# Which share of Si replaced by Ge gives Si (P6_3/mmc) the right density

Here we're looking for the share of Si replaced by Ge that gives Si (P6_3/mmc) a density of 3.892 g/cm³, within 0.200 g/cm³. The calculations are done with Tersoff in LAMMPS. The runs are limited to 0, 25, 50, 75 and 100 %, with nothing in between.

First try: 25 %, which gives 3.155 g/cm³. That's too low, and from one run we can't tell which way to go, so we try 0 %. It gives 2.328 g/cm³.

A straight line through the last two runs hits the target at about 47 %. The nearest setting we can use is 50 %, which gives 3.931 g/cm³. This result meets the target within the tolerance, and with three runs made, we're finished.